The strain along [1-100] under uniaxial stress is to be found at which ScInN2 (R-3m) has a minimum direct gap of 1.945 eV, within 0.020 eV. Calculations are done with PBE in VASP 6.6.1. Calculations are possible at 0, +1.5, +3 and +4.5 % and at no other setting.

First, 0 % is tried, giving 2.295 eV.

An extreme setting was used first and produced a result above the target. Only one side of the range is left to search. +1.5 % gave 2.189 eV.

A straight line through the two latest results meets the target at about +5.0 %. The setting +4.5 % is taken as nearest and gives 1.953 eV.

The target is reached within the tolerance, and the search is stopped.